**Identifying a crystal with a given volume per atom among crystals that contain zinc**

Using PBE+U in VASP 6.6.1, we calculated the volume per atom for one candidate at a time in order to find which of 13 crystals that contain zinc reaches 11.0 Å³ within 0.5 Å³. For each candidate the mean atomic mass is already available, and the values are listed below.

| candidate | structure | mean atomic mass (u) |
|---|---|---|
| ZnNiAg2F7 | Imma | 42.98 |
| ZnCr4CoO8 | F-43m | 32.88 |
| MnZn3P2O9 | C2/m | 30.47 |
| GdZnRh | Pnma | 108.51 |
| Eu2ZnAs2 | P6_3mc | 103.83 |
| Zn2Co2OF6 | I4_1/amd | 34.42 |
| EuZnW2O8 | P2/c | 59.42 |
| Sr2Zn5Ni2F18 | P-1 | 35.61 |
| EuZn3Cu2 | Pnma | 79.20 |
| LiZnCrF6 | P-31c | 26.48 |
| Zn2Cr3SbO8 | C2/m | 38.32 |
| Rb2ZnFe3F12 | C2/m | 35.10 |
| Eu2ZnP2 | Cmc2_1 | 86.25 |

Earlier data for crystals that contain zinc suggest that the mean atomic mass and the volume per atom vary together: where the mean atomic mass is higher, the volume per atom is mostly larger as well. The choice of candidates followed this pattern.

We began with Sr2Zn5Ni2F18, for which the volume per atom was calculated to be 12.8 Å³. The result lies above the target. The next candidate, LiZnCrF6, has a lower mean atomic mass (26.48 u) and gave 11.2 Å³. This crystal thus satisfies the target of 11.0 Å³ and concludes the search.